Using Quantum ESPRESSO 7.5 with PBEsol, the effective hole mass is calculated for one of 12 crystals that contain aluminium after another, until one comes within 0.030 mₑ of 0.124 mₑ. For each candidate, the band gap is known from earlier calculations:

```
candidate,band gap (eV)
Al6Sb5P (Pmm2),0.6
ScAl2GaO6 (P-3m1),3.4
CaZrAl2O6 (R32),3.7
AlGa5In2P8 (P3m1),0.7
Al3InSb2As2 (Pmm2),0.4
AlInAsP (Pmm2),1.0
AlGa5P6 (P3m1),1.3
Al3InP4 (I-42m),1.6
Al2GaB2N5 (R3m),2.6
Al3GaS6 (R3),1.8
Al3GaSb4 (I-42m),0.8
Zn3AlGaO6 (R3m),1.3
```

As a guide, earlier results show that crystals that contain aluminium with a larger band gap mostly have a larger effective hole mass.

The first crystal calculated is Zn3AlGaO6. Its effective hole mass is 1.075 mₑ. Too high. Moving to a smaller band gap, the next choice is Al3InSb2As2 (0.4 eV), which yields 0.126 mₑ. So this is the crystal in question, and the search stops after two runs.